Using PET-OMAD-S in UPET 0.3.1, we determined the share of P replaced by As required for the lattice parameter a of SiP (single layer) to equal 3.634 Å within 0.008 Å. Runs are available at 0, 33.3, 50, 83.3 and 100 % and at no other settings.

At 33.3 %, the initial run gave a value of 3.553 Å.

With the value too low and only one run available, the direction was uncertain, so a second calculation was carried out at 83.3 %. It gave 3.629 Å.

With this value inside the tolerance, the search was concluded.